# Finding the biaxial strain in the (100) plane that gives BaCaTi2O6 (Imm2) the wanted volume per atom

The question was at which biaxial strain in the (100) plane the volume per atom of BaCaTi2O6 (Imm2) comes to 12.518 Å³, within 0.040 Å³. I answered it by calculations with PBEsol in VASP. Please keep in mind that the runs are restricted to -1, 0, +1 and +2 %.

I began at 0 %, which gave 12.248 Å³. It is known that stretching a crystal usually gives it more volume. As the value was too low, the next run used +1 %, and the result was 12.440 Å³. This was a step in the right direction but not a sufficient one, so I went on to +2 %. It gave 12.633 Å³. The target of 12.518 Å³ falls between the results for the neighbouring settings +1 % and +2 %. Since neither result is within the tolerance, no setting qualifies. The best available is +1 %, with 12.440 Å³, and a linear estimate between the two results gives about +1.4 %.

I have collected all of these runs in the following table, in chronological order.

| strain (%) | volume per atom (Å³) |
|---|---|
| 0 | 12.248 |
| 1 | 12.440 |
| 2 | 12.633 |